## Selecting among crystals of space group P4/nmm a crystal with a prescribed Fermi velocity

Using LDA in FLEUR MaX-R8.1, the Fermi velocity is calculated for one candidate after another, in order to find which of 9 crystals of space group P4/nmm reaches 3.150 ×10⁵ m/s within 0.090 ×10⁵ m/s. All calculations use crystal structures that had previously been relaxed with PBE+D3(BJ). The candidates are listed below together with their known mean atomic mass.

```
candidate  mean atomic mass (u)
InP                        72.9
CuS                        47.8
NiSe                       68.8
MnS                        43.5
InAs                       94.9
CoS                        45.5
NiS                        45.4
FeS                        44.0
CuSe                       71.3
```

Among crystals of space group P4/nmm, a higher mean atomic mass has in earlier results mostly gone with a higher Fermi velocity, and the search is guided accordingly. Starting with InP, the calculated Fermi velocity is 3.892 ×10⁵ m/s. The value is too high. Taking NiSe next, whose mean atomic mass is 68.8 u and thus lower, gives 3.187 ×10⁵ m/s. The search is thus complete: this crystal meets the requirement within the tolerance.